**Screening crystals that contain aluminium for a target formation energy**

Aim: find which of 12 crystals that contain aluminium has a formation energy of -0.15 eV/atom, within 0.03 eV/atom. The formation energy is calculated with PBEsol in GPAW 26.7.0, one candidate at a time. Known values of volume per atom from earlier calculations are given in the table for each candidate.

```
candidate	structure	volume per atom (Å³)
Al4NiCuIr2	Cmmm	12.90
AlIn3P4	I2_12_12_1	23.95
AlGa3Sb3As	Amm2	27.33
Al4CoNi2Ag	Pmmm	12.67
AlCo	R-3m	12.02
Li2Al2P2IBr	P3m1	25.06
AlMo4Se8	F-43m	19.94
AlNiCuIr	P4mm	12.28
Al3Cu3Pt2	P-6m2	14.67
AlBN2	P3m1	8.24
VAlRe2	F-43m	14.01
TaAlO4	Cmc2_1	11.92
```

The choice uses a trend seen before in crystals that contain aluminium. Crystals of this kind with a larger volume per atom mostly have a higher formation energy.

First candidate: TaAlO4. Its formation energy comes out at -2.72 eV/atom. The last result is too low, so the search moves to a larger volume per atom. Li2Al2P2IBr (25.06 Å³) gives -0.19 eV/atom. Too low. So the next candidate has a larger volume per atom. This is AlGa3Sb3As, at 27.33 Å³. Result: -0.15 eV/atom. It matches -0.15 eV/atom within the tolerance. The search ends with this crystal.